The question is which of 10 crystals of space group Pm reaches a density of states near the Fermi level of 0.78 states/eV per atom, within 0.01 states/eV per atom. I compute the candidates one by one with LAK in VASP.

Below, the candidates are listed with their known mean atomic mass.

\begin{tabular}{lr}
\hline
candidate & mean atomic mass (u) \\
\hline
Pd2PtIrSi4 & 89.1 \\
ZrCoPt2Si4 & 81.6 \\
ZrNb3Si4 & 60.3 \\
TiCoPt2Si4 & 76.2 \\
NiPtIr2Si4 & 93.8 \\
CoPd3Si3Ge & 66.9 \\
PdPtIr2Si4 & 99.8 \\
HfNb3Si3Ge & 76.8 \\
HfCoPt2Si4 & 92.5 \\
Ti2NbNi2Si3 & 48.8 \\
\hline
\end{tabular}

Earlier results for crystals of space group Pm show that those with a higher mean atomic mass mostly have a lower density of states near the Fermi level. I used this to choose among the candidates.

Starting with Pd2PtIrSi4, I obtain a density of states near the Fermi level of 0.22 states/eV per atom. That is too low, so I take a crystal with a lower mean atomic mass next: ZrNb3Si4, with 60.3 u. It gives 0.48 states/eV per atom. Too low, so next comes Ti2NbNi2Si3 with a lower mean atomic mass of 48.8 u, giving 0.78 states/eV per atom. With this result, the search is complete. This is the crystal I was after.